The aim is to identify, among 12 crystals of space group Pm, a crystal with a mean nearest-neighbour distance of 2.6400 Å within 0.0200 Å, calculating the mean nearest-neighbour distance of one candidate after another with rev-vdW-DF2 in CP2K. The mean atomic mass of every candidate is already known and is listed below.

| candidate | mean atomic mass (u) |
|---|---|
| W2Te3S | 130.4 |
| WAsBr | 112.9 |
| GaAl3N4 | 25.8 |
| Cs4Sn4Br5Cl7 | 82.7 |
| Co3PtSi2Ge2 | 71.7 |
| NbW3Se7S | 102.4 |
| NbMo3SeS7 | 57.0 |
| W3MoSe4S4 | 91.0 |
| Si2GeC | 35.2 |
| HfSnSe2S2 | 86.5 |
| W4TeSe3S4 | 102.3 |
| Mo4SiGe7 | 76.7 |

For crystals of space group Pm, earlier calculations indicate that where the mean atomic mass is higher, the mean nearest-neighbour distance is mostly larger as well. This trend steers the search. First to be calculated is HfSnSe2S2, which comes out at 2.5983 Å. Since the result lies below the target, the next candidate should have a higher mean atomic mass. The crystal W3MoSe4S4, with 91.0 u, gives 2.4611 Å. The rule of thumb fails for W3MoSe4S4, whose result lies further from the target than before. Evidently the mean atomic mass is not the only factor, and the search proceeds. To bring the result up, a crystal with a higher mean atomic mass is needed, and WAsBr, with a mean atomic mass of 112.9 u, gives 2.6044 Å. By a linear estimate from the last two results, the target corresponds to a mean atomic mass near 118.3 u. The closest remaining candidate is W2Te3S (130.4 u), which yields 2.6305 Å. This meets the target of 2.6400 Å within the tolerance, so this crystal is the match, after four runs.